The target was a band gap of 0.65 eV, within 0.01 eV, for NaTlO2 (R-3m), to be reached by choosing the pressure. The calculations were done with LDA in SIESTA 5.4.2. The structures used here had first been relaxed with PBEsol. The calculations could be set up only at the following settings: 0, 1.5, 3 and 4.5 GPa.

The first calculation was done at 0 GPa and gave 0.61 eV. The value from the first run, made at the edge of the available settings, was too low. This left settings on one side only. 1.5 GPa came next and gave 0.65 eV. That value was close enough to 0.65 eV, and the search stopped there, having taken two runs.